### Selection of a crystal by maximum zone-centre phonon frequency without LO shift from crystals that contain titanium

Among 14 crystals that contain titanium, the search looks for a maximum zone-centre phonon frequency without LO shift of 510.7 cm⁻¹, allowing 20.0 cm⁻¹. Each candidate is calculated separately with PBE in CP2K 2026.2. The mean atomic mass of every candidate is already known and is listed below.

| candidate | mean atomic mass (u) |
|---|---|
| BaTiS3 (R3m) | 56 |
| Ti2GeO6 (C2) | 29 |
| HfTi3Si2Ge2 (Pm) | 65 |
| HfTiSi (P6_3/mmc) | 85 |
| LaTi2S4I (P4/mmm) | 61 |
| TiNiGe (half-Heusler) | 60 |
| TiGeO4 (Cmmm) | 31 |
| TiCO4 (Cmmm) | 21 |
| ScTi2TlS6 (Pmm2) | 54 |
| SrHfTiPbO6 (Pmmm) | 62 |
| SrCaTi2O6 (I-42m) | 32 |
| TiN (rock salt) | 31 |
| TiTaW2 (Pmmm) | 149 |
| TiSi (Cmmm) | 38 |

Earlier results for crystals that contain titanium show that those with a higher mean atomic mass mostly have a lower maximum zone-centre phonon frequency without LO shift. This guides the choice of candidates.

The search starts with TiNiGe, which gives 274.0 cm⁻¹. Since the value is below the target, the search moves to a lower mean atomic mass. Ti2GeO6, at 29 u, yields 926.8 cm⁻¹. By a linear estimate, the target corresponds to a mean atomic mass of about 49 u. Among the remaining crystals, ScTi2TlS6 at 54 u is closest. It gives 423.4 cm⁻¹. The value is too low. The candidate TiSi has a lower mean atomic mass, 38 u, and its result is 352.7 cm⁻¹. The result for TiSi runs against the expected trend. The mean atomic mass does not fully determine the outcome. Further candidates follow. Since the value is below the target, the search moves to a lower mean atomic mass. TiN, at 31 u, yields 505.7 cm⁻¹. The target is met by TiN, at 505.7 cm⁻¹, after five runs.